Using HSE06@PBE in GPAW, we search for the biaxial strain in its plane at which the minimum direct gap of WTe2 (single layer) equals 1.49 eV, give or take 0.03 eV. Structural relaxation was carried out earlier with PBEsol and not repeated for these calculations. Calculations are available only at 0, +1, +2 and +3 %, so the answer has to be one of these settings.

At 0 %, the starting point, the result is 1.77 eV.

The first run used a setting at the end of the available range, and its result was too high. Only settings on one side therefore remain, and the next to try is +2 %, which gives 1.38 eV.

A straight line through the last two runs reaches the target at about +1.4 %. The nearest available setting is +1 %, which gives 1.51 eV.

We have thus reached 1.49 eV within the tolerance, and the search finishes here.